The question here is at which thickness of a film with (0001) faces the surface energy of MgCd3 (P6_3/mmc) reaches 0.41 J/m², within 0.01 J/m². Calculations with PBE in VASP 6.6.1 are used to answer it. Calculations are available only at the following settings: 5.1, 7.6, 10.1 and 12.6 Å.

We begin at 5.1 Å and obtain 0.45 J/m².

Starting at the limit of the range, the first run gave too high a value. The remaining settings all lie on one side of it. Of these, 10.1 Å comes next. Its run gives 0.35 J/m².

With the target enclosed by the results at 5.1 Å and 10.1 Å, we choose 7.6 Å between them and obtain 0.41 J/m².

This is within the tolerance, so the search ends here after three runs.